The biaxial strain in the (001) plane at which the volume per atom of Si5Ge2C3 (I-4m2) reaches 13.87 Å³, within 0.02 Å³, is sought by calculations with PBEsol in Quantum ESPRESSO 7.5. No settings other than -1.6, -0.8, 0, +0.8 and +1.6 % were considered in the runs.

Starting at 0 %, a value of 13.76 Å³ is obtained. So far the value is too low. +0.8 % is tried next, since stretching a crystal usually gives it more volume. It gives 13.87 Å³. The target is thus met within the tolerance after two runs.